Which of the crystals that contain phosphorus has the wanted minimum direct gap

I want to find, among 10 crystals that contain phosphorus, one with a minimum direct gap of 3.15 eV within 0.20 eV. Each candidate is calculated separately with PBE0@PBE in GPAW 26.7.0. The structures used here had already been relaxed with PBEsol.

Below is the mean atomic mass of every candidate, known before the search.

```
candidate         mean atomic mass (u)
AlGa2P3 (I-4m2)                  43.23
BPO4 (P1)                        17.63
Al2AsP (P3m1)                    39.96
Ga3P2N (I-4m2)                   47.52
AlGa5P6 (P3m1)                   46.79
MgSiP2 (I-42d)                   28.58
Al3Sb2P (I-4m2)                  59.24
Na4HgP2 (R-3m)                   50.64
Ga5InP6 (P3m1)                   54.11
Lu2AsPO8 (I-4m2)                 48.65
```

I choose using a trend from earlier results for crystals that contain phosphorus: where the mean atomic mass is higher, the minimum direct gap is mostly smaller.

1. The first candidate is Na4HgP2. Its minimum direct gap is 2.46 eV.
2. Since that falls short, I pick AlGa5P6, with the lower mean atomic mass of 46.79 u. Its result is 2.91 eV.
3. A linear estimate from the last two results gives a mean atomic mass of about 44.74 u. The closest remaining candidate is AlGa2P3 (43.23 u), which yields 3.14 eV.

The result is within the tolerance, so this is the crystal I wanted.